The question for NaSnN (P6_3mc) is at which strain along [0001] under uniaxial stress its density reaches 5.06 g/cm³, within 0.01 g/cm³. We are answering it with PBEsol calculations in VASP. Only -3, -2, -1 and 0 % are open to us as settings for the runs.

The first run, at −1 %, gives 5.02 g/cm³.

So far the result is too low. Since stretching a crystal usually lowers its density, we moved to −2 % next, and that gave 5.06 g/cm³. That is within the tolerance, so the search ends here after two runs.